The question is which of 10 crystals of space group P4mm has a Fermi velocity of 2.2 ×10⁵ m/s, to within 0.2 ×10⁵ m/s. Candidates are calculated one after the other with WC in Quantum ESPRESSO. Before these calculations, all structures had been relaxed with PBE.

For each candidate the mean atomic mass is known in advance, as listed below.

```
candidate  mean atomic mass (u)
FeNi2Pt                      92
Al2CuPt                      78
CoNi2Pt                      93
NiPtRu2                     114
AuBiO2                      109
AuAsO2                       76
Al2NiCu                      44
Ni2PdPt                     105
AlNiCuW                      83
NbAlNiCu                     61
```

Earlier work on crystals of space group P4mm links the mean atomic mass to the Fermi velocity inversely. Where the mean atomic mass is higher, the Fermi velocity mostly falls. This guides the selection.

The search starts with Ni2PdPt, which gives 2.6 ×10⁵ m/s. The value exceeds the target, so the search moves to a higher mean atomic mass. The next candidate, AuBiO2, has 109 u. It yields 2.3 ×10⁵ m/s. This is the crystal that was looked for. No further candidate needs to be examined.